The question is: what strain along [0001] under uniaxial stress brings the mean nearest-neighbour distance of TaVN2 (P3m1) to 1.9992 Å, to within 0.0004 Å? The calculations use PBEsol in Quantum ESPRESSO. Runs can be done at -3, -2, -1 and 0 %, and at no other setting.

Run 1 is at 0 % and gives 2.0000 Å.

The next run uses -2 % and gives 1.9914 Å. This choice follows from two facts: the value so far is too high, and stretching a crystal usually moves its atoms apart.

The results at -2 % and 0 % enclose the target. A run at -1 %, between them, gives 1.9981 Å.

The search ends without a match. The target of 1.9992 Å lies between the results for the neighbouring settings -1 % and 0 %, but neither result is within the tolerance. The closer of the two is 0 %, with 2.0000 Å. A straight line between the two results reaches the target at about -0.4 %.